To find a crystal with a minimum direct gap of 3.5 eV, within 0.2 eV, candidates from a set of 14 crystals of three elements are calculated one by one. The calculations use r2SCAN in VASP. The crystal structures had been relaxed with PBEsol before these calculations were made.

The table below lists the mean atomic mass of each candidate, which was known before the search began.

```
candidate  structure  mean atomic mass (u)
SrCaSn          Pnma                 82.14
Si5GeP8           Cc                 32.92
NaTaO3         Fd-3m                 50.39
Hf3Ge3N8          R3                 61.82
NbGaO4         P-4m2                 37.77
Zn3CdTe4          Pm                102.37
Ga5SbAs4       I-4m2                 77.01
Ta3NbO10          Cm                 56.84
Nb2Pb3O8          C2                 71.95
KBrO4         I4_1/a                 30.50
HfSi2O6         C222                 36.74
KCdAs         P4/nmm                 75.48
Ge2SiN4       spinel                 32.77
ZrSi3O8           C2                 25.29
```

Within crystals of three elements, previous results show an opposite trend between the two properties: as the mean atomic mass increases, the minimum direct gap mostly decreases. The next candidate is chosen with this in mind.

The first candidate is Ta3NbO10, and its minimum direct gap comes out as 2.4 eV.

Too low, so the next choice is NbGaO4, whose mean atomic mass is lower (37.77 u). The result is 2.7 eV.

To bring the result up, the search picks a crystal with a lower mean atomic mass: ZrSi3O8 (25.29 u). It gives 5.8 eV.

Drawing a straight line through the last two points gives a mean atomic mass of roughly 34.55 u for the target, and the nearest remaining candidate, Si5GeP8 (32.92 u), yields 0.8 eV.

A linear estimate from the last two results places the target near a mean atomic mass of 28.80 u. The closest remaining candidate is KBrO4, at 30.50 u. It gives 3.6 eV.

This crystal fits the search, and no further candidates are needed.